**Identifying a crystal with a target maximum zone-centre phonon frequency without LO shift among crystals of space group C2/m that contain platinum**

The task was to identify which of 12 crystals of space group C2/m that contain platinum has a maximum zone-centre phonon frequency without LO shift of 252.24 cm⁻¹ within 4.00 cm⁻¹. The maximum zone-centre phonon frequency without LO shift was computed successively for individual candidates with EAM in LAMMPS 22 Jul 2025. The following table gives the bulk modulus of the candidates, taken from earlier calculations.

```
candidate	bulk modulus (GPa)
Pd2Pt3	277.91
Co3Pt2	219.90
NiCu2Pt	178.54
CoNi2Pt3	218.19
Fe4Co2NiPt	157.07
Fe2PdPt	189.39
Co4NiPt2	191.22
Al2Cu2Pt	122.45
Ag2Pt3	230.21
Ni5Pt	202.38
Cu5Pt	140.74
Co2NiPt	193.62
```

Earlier results establish a tendency within crystals of space group C2/m that contain platinum: those with a higher bulk modulus mostly have a lower maximum zone-centre phonon frequency without LO shift. The candidates were chosen with this in mind.

The first candidate, Ni5Pt, gives a maximum zone-centre phonon frequency without LO shift of 304.45 cm⁻¹. To lower the result, we selected a crystal with a higher bulk modulus: Pd2Pt3, at 277.91 GPa. Its calculation yields 193.44 cm⁻¹. Linear estimation from the two most recent results points to a bulk modulus of about 237.90 GPa. Among the remaining crystals, Ag2Pt3, with 230.21 GPa, is closest and gave 198.26 cm⁻¹. The value lies below the target. The next candidate, CoNi2Pt3, has a lower bulk modulus of 218.19 GPa and gives 253.81 cm⁻¹. As this value matches the target within the tolerance, the search ends with this crystal, after four runs in total.